My goal was a volume per atom of 13.55 Å³ for Ba2HfTiO6 (P4/mmm), within 0.01 Å³, by adjusting the strain along [110] under uniaxial stress. I did the calculations in UPET 0.3.1 at the PET-OMat-S+D3(BJ) level. I can't choose the setting freely. The runs can be done at -3, -2, -1 and 0 % and at no other values.

The first calculation was at 0 %. It came out at 13.76 Å³. The last result was too high, and since stretching a crystal usually gives it more volume, -1 % was the sensible next setting. That run gave 13.69 Å³.

The last two runs, joined by a straight line, point to about -3.0 %. I went with -3 %, the closest I could do, which gave 13.55 Å³. Close enough to the target, so I stopped here.